# Finding the strain along [001] under uniaxial stress at which CaSe (rock salt) has the desired volume per atom

The aim is to find the strain along [001] under uniaxial stress at which the volume per atom of CaSe (rock salt) comes to 25.84 Å³, within 0.02 Å³. Calculations with MACE-MPA-0+D3(BJ) in MACE are used for this. Runs may be made at 0, +0.75, +1.5 and +2.25 %. No other settings are possible.

The search begins at 0 %, with a result of 25.56 Å³.

It is known that stretching a crystal usually gives it more volume. With the current value too low, this points to +1.5 % as the next setting, which gives 25.83 Å³.

The run at +1.5 % gives 25.83 Å³, which meets the target. Two runs were needed in total.